**Ag2GePbTe4 (Ama2) and the biaxial strain in the (001) plane needed for a target minimum direct gap**

To find where the minimum direct gap of Ag2GePbTe4 (Ama2) comes to 1.00 eV, within 0.01 eV, we vary the biaxial strain in the (001) plane and calculate each setting with HSE06@PBE in GPAW. The structures come from an earlier relaxation with r2SCAN. We can compute the crystal only at -2.4, -1.6, -0.8 and 0 %.

A first calculation at -2.4 % yields 0.94 eV.

The search starts at an extreme setting, and the value there is too low. That leaves only one direction to go. Setting -0.8 % comes next and yields 1.00 eV.

The run at -0.8 %, with 1.00 eV, meets the target of 1.00 eV. The search takes two runs.